At which strain along [001] under uniaxial stress does the mean nearest-neighbour distance of Si3SnO8 (P2/m) reach 1.8148 Å, within 0.0007 Å? I answer this with PET-OMAD-S calculations in UPET 0.3.1. You can choose among -1.5, -0.75, 0, +0.75 and +1.5 %, since these are the settings at which runs can be done.

My first run, at 0 %, gives 1.8111 Å. The value so far is too low. Since stretching a crystal usually moves its atoms apart, I know which side to search on, and I try +1.5 % next. It gives 1.8193 Å. The linear estimate from the last two runs is about +0.68 %. I use +0.75 %, the nearest available setting, which gives 1.8152 Å. Close enough: the search finishes here, after three runs in total.